The aim was to find, among 10 crystals of two elements, one whose density is 3.63 g/cm³ to within 0.30 g/cm³, calculating candidates one after another with BLYP in VASP. For each candidate the mean atomic mass was known beforehand, as the table shows.

| candidate | structure | mean atomic mass (u) |
|---|---|---|
| HfB2 | P6/mmm | 66.70 |
| SrTe | rock salt | 107.61 |
| GaSb | zinc blende | 95.74 |
| CO2 | I-42d | 14.67 |
| GaAs | wurtzite | 72.32 |
| PtRh | rock salt | 149.00 |
| LiCl | rock salt | 21.20 |
| TiAs | P4/mmm | 61.39 |
| CoO | rock salt | 37.47 |
| MnF2 | rutile | 30.98 |

Among crystals of two elements, a higher mean atomic mass has mostly gone with a higher density in earlier results, and this guides which candidate to try.

Starting with HfB2, we obtain 10.82 g/cm³. The result exceeds the target, so the next choice was CO2, with its lower mean atomic mass of 14.67 u. It gives 3.02 g/cm³. The last two results, taken on a straight line, call for a mean atomic mass near 18.74 u, and the best match remaining, LiCl with 21.20 u, gives 1.97 g/cm³. Against the rule of thumb, LiCl took the value further from the target, which shows that the mean atomic mass alone does not decide the outcome. The search went on. Since the result is too low, we chose CoO, whose mean atomic mass is higher at 37.47 u, and obtained 6.26 g/cm³. Joining the last two results by a straight line suggests a mean atomic mass of roughly 27.50 u. The closest remaining candidate is MnF2, at 30.98 u, which yields 3.69 g/cm³. This lies within the tolerance around the target of 3.63 g/cm³, so this crystal is the one sought, found after five runs.